Among 9 films that contain sulfur, we look for one whose surface energy is 1.286 J/m², give or take 0.040 J/m², using PET-MAD-S 1.6 in UPET 0.3.1 to calculate one candidate after another. Each candidate's mean nearest-neighbour distance has been calculated before. The values are as follows.

| candidate | crystal structure | film | mean nearest-neighbour distance (Å) |
|---|---|---|---|
| RhWS2O2(010) | Cmmm | 12.0 Å | 2.1162 |
| Ag2GeS3(010) | Cmc2_1 | 6.9 Å | 2.2722 |
| Zn2BeS3(11-20) | P3m1 | 5.5 Å | 2.1581 |
| Al2CS(11-20) | R-3m | 9.6 Å | 2.1094 |
| CdS(110) | zinc blende | 14.5 Å | 2.5045 |
| Pb5Te2S3(11-20) | R-3m | 8.6 Å | 2.8043 |
| Zn4CdTe4S(100) | Imm2 | 6.5 Å | 2.5011 |
| In2CS(11-20) | R3m | 3.8 Å | 2.1972 |
| Zn4CdSeS4(11-20) | R3m | 3.9 Å | 2.2837 |

Earlier results for films that contain sulfur show that those with a larger mean nearest-neighbour distance mostly have a lower surface energy. This guides the choice of the next candidate.

1. Calculated first, Zn4CdSeS4(11-20) yields a surface energy of 0.388 J/m².
2. That is too low, so the next candidate should have a smaller mean nearest-neighbour distance: RhWS2O2(010), at 2.1162 Å. It gives 1.107 J/m².
3. Since the result is too low, the search turns to Al2CS(11-20), whose mean nearest-neighbour distance is smaller at 2.1094 Å. Its result is 1.695 J/m².

RhWS2O2(010) gave the closest result, 1.107 J/m², but it does not settle the question. The runs so far and the rule guiding the search suggest that the crystal in question would have a mean nearest-neighbour distance from 2.1094 Å to 2.1162 Å. No untried candidate falls within those bounds, so the search ends here without a hit.